We have 10 crystals that contain molybdenum and want one whose density is 10.5 g/cm³, plus or minus 0.2 g/cm³. One candidate at a time, we calculate it with HSE06 in the unnamed plane-wave code. For each candidate the mean atomic mass is already available, as listed below.

```
candidate    structure  mean atomic mass (u)
Pt2Mo           I4/mmm                   162
CoMo              Pmma                    77
CoNi2Mo2Si4       P3m1                    53
TiMoCN            P4mm                    42
RhIrMo6           Pm-3                   109
Mo2C         CdI2 type                    68
GaMo2C             R3m                    68
Zr3MoSi2          Fmm2                    71
Mo3Ge         P6_3/mmc                    90
NbMoSi4         P4/mmm                    50
```

Earlier results for crystals that contain molybdenum show that those with a higher mean atomic mass mostly have a higher density. That gives us a way to choose the next candidate.

So we try Mo2C first, and the density is 9.2 g/cm³.

We're under the target, so the next candidate should have a higher mean atomic mass. CoMo has 77 u, and it comes out at 10.4 g/cm³.

This is close enough to the target of 10.5 g/cm³, so the search can stop with this crystal.